# Tuning the density of Cu3Ag3Sn2 (Pmm2) by biaxial strain in the (100) plane

Calculations with LDA in VASP were used to locate the biaxial strain in the (100) plane at which the density of Cu3Ag3Sn2 (Pmm2) came to 9.996 g/cm³, within 0.010 g/cm³. Only the settings -1.5, -0.75, 0, +0.75 and +1.5 % were available for the calculations.

The first run, at +1.5 %, gave 9.892 g/cm³. The result was too low, so the next setting was taken on the side indicated by the relation that stretching a crystal usually lowers its density. +0.75 % was then calculated, giving 9.940 g/cm³.

Drawing a straight line through the last two points gave an estimate of about -0.13 %. The nearest available setting was 0 %, which gave 9.994 g/cm³. This met the target of 9.996 g/cm³ within the tolerance, completing the search after three runs.